Runs with PET-OMat-S in UPET determine at which pressure the lattice parameter a of In5Bi3 (I4/mcm) comes to 8.43 Å, within 0.01 Å. The available settings are limited to 0, 1, 2 and 4 GPa.

First run at 0 GPa: 8.45 Å. The current value is too high. It is known that pressure usually shortens the lattice parameters. The next setting is therefore 2 GPa, giving 8.34 Å. The target lies between the results at 0 GPa and 2 GPa, so 1 GPa is next. It gives 8.39 Å. The search ends without a match. The results for 0 GPa and 1 GPa, which are neighbours, bracket 8.43 Å, yet both fall outside the tolerance. The closest is 0 GPa at 8.45 Å, and linear interpolation puts the target near 0.3 GPa.